Calculations with HSEsol in VASP, one candidate at a time, look for a minimum direct gap of 2.7 eV within 0.1 eV among 8 crystals that contain mercury. Structures were relaxed beforehand with PBE+D3(BJ). Candidates and their known mean atomic mass:

```
candidate          mean atomic mass (u)
Hg6Si2O7 (C2/m)                      91
HgPbTeSe (P6_3mc)                   154
HgS (zinc blende)                   116
HgSe (P3_221)                       140
CdHgCl4 (C2/m)                       76
CdHgBr4 (P-4m2)                     105
CdHgI4 (P-4m2)                      137
HgS (P3_221)                        116
```

The search is guided by earlier results for crystals that contain mercury: where the mean atomic mass is higher, the minimum direct gap is mostly smaller.

1. Starting with HgS (P3_221): minimum direct gap 2.1 eV.
2. Since the target is undershot, the next candidate is CdHgBr4, whose mean atomic mass is lower at 105 u, and it returns 2.7 eV.

This crystal is the one looked for, and the search ends here.